### Matching a wanted mean nearest-neighbour distance across crystals of space group P-6m2

The search covers 16 crystals of space group P-6m2 and looks for a mean nearest-neighbour distance of 2.33 Å, allowing 0.04 Å. Candidates are calculated singly with r2SCAN, using the unnamed plane-wave code.

The table below gives the mean atomic mass of each candidate, which is available before the search begins.

| candidate | mean atomic mass (u) |
|---|---|
| Cd2BrCl3 | 68.5 |
| RbKSr6 | 81.3 |
| Au2PdSn | 154.8 |
| TiPbN2 | 70.8 |
| NbAlMoC | 57.0 |
| WMo7N8 | 60.5 |
| Ta2MoN3 | 83.3 |
| TiVC2 | 30.7 |
| InAg6Sn | 110.1 |
| La2AlGaNi8 | 70.3 |
| ScGa3C3 | 41.5 |
| TiTaAlC | 67.0 |
| PtIr3 | 192.9 |
| RuMo3N4 | 55.6 |
| Al2CdSnO6 | 38.1 |
| HfNb2WN4 | 75.5 |

In earlier results for crystals of space group P-6m2, crystals whose mean atomic mass is higher mostly have a mean nearest-neighbour distance that is larger, which serves as a guide for the selection.

1. The search starts with ScGa3C3, and the calculation gives 2.02 Å.
2. With the last result too low, TiTaAlC is chosen next for its higher mean atomic mass of 67.0 u. Its calculation gives 2.32 Å.

At 2.32 Å, the value for TiTaAlC satisfies the target of 2.33 Å, so the search stops here after two runs.